Which of 9 point defects in crystals that contain oxygen has a defect formation energy of 4.47 eV within 0.30 eV? Candidates are calculated one after the other with MACE-MPA-0 in MACE 0.3.16.

Values of outward shift of the neighbours for each candidate, from earlier calculations, are listed below.

```json
[
  {"candidate": "Mg2Sn3O8", "crystal structure": "P6_3mc", "defect": "Mg vacancy (4-fold site), cell of 25 atoms", "mean outward shift of neighbours (Å)": 0.15},
  {"candidate": "ScAl3O6", "crystal structure": "Cm", "defect": "Al vacancy (site 2 of 3), cell of 29 atoms", "mean outward shift of neighbours (Å)": 0.18},
  {"candidate": "AlGa2InO6", "crystal structure": "Cm", "defect": "O vacancy (next to 2 Al), cell of 29 atoms", "mean outward shift of neighbours (Å)": 0.08},
  {"candidate": "ScAl2InO6", "crystal structure": "R3", "defect": "Al vacancy (site 2 of 2), cell of 39 atoms", "mean outward shift of neighbours (Å)": 0.17},
  {"candidate": "ZnSiO3", "crystal structure": "Imm2", "defect": "Si vacancy (site 2 of 2), cell of 29 atoms", "mean outward shift of neighbours (Å)": 0.24},
  {"candidate": "ScTaPb2O6", "crystal structure": "Amm2", "defect": "O vacancy (next to 1 Ta), cell of 29 atoms", "mean outward shift of neighbours (Å)": 0.34},
  {"candidate": "Mg2GeO4", "crystal structure": "spinel", "defect": "Mg vacancy, cell of 27 atoms", "mean outward shift of neighbours (Å)": 0.10},
  {"candidate": "SiGeSn2O8", "crystal structure": "Immm", "defect": "Si-on-Sn antisite, cell of 24 atoms", "mean outward shift of neighbours (Å)": -0.16},
  {"candidate": "MgSc2O4", "crystal structure": "spinel", "defect": "Mg vacancy, cell of 27 atoms", "mean outward shift of neighbours (Å)": 0.15}
]
```

Earlier results for point defects in crystals that contain oxygen show that those with a larger outward shift of the neighbours mostly have a higher defect formation energy. This guides the choice of candidates.

1. The search starts with the Al vacancy in ScAl2InO6, which gives 11.10 eV.
2. Too high. Moving to a smaller outward shift of the neighbours, the next run is the Si-on-Sn antisite in SiGeSn2O8 (outward shift of the neighbours −0.16 Å), with a result of −1.93 eV.
3. The result falls short of the target. The next candidate has a larger outward shift of the neighbours: the Mg vacancy in Mg2GeO4 (0.10 Å), which gives 7.89 eV.
4. Since the value is above the target, the O vacancy in AlGa2InO6 is chosen next for its smaller outward shift of the neighbours of 0.08 Å. It yields 5.90 eV.

Search status: closed, no match. Expected outward shift of the neighbours of the wanted crystal: −0.16 Å to 0.08 Å, as inferred from the completed runs and the search rule. Untried candidates in this interval: none. Closest result: the O vacancy in AlGa2InO6, with 5.90 eV.